Search for ScN (rock salt): at what biaxial strain in the (001) plane is the volume per atom equal to 10.68 Å³, within 0.02 Å³? Each run is a PBEsol calculation in VASP 6.6.1. Runs are available only at -3, -2, -1 and 0 %.

At 0 %, the first run gives 11.18 Å³. The value is too high, and stretching a crystal usually gives it more volume. So -1 % comes next. It gives 11.02 Å³.

A straight line through the last two runs reaches the target at about -3.1 %. The nearest setting available is -3 %. It gives 10.69 Å³. That is close enough to 10.68 Å³. Search done after three runs.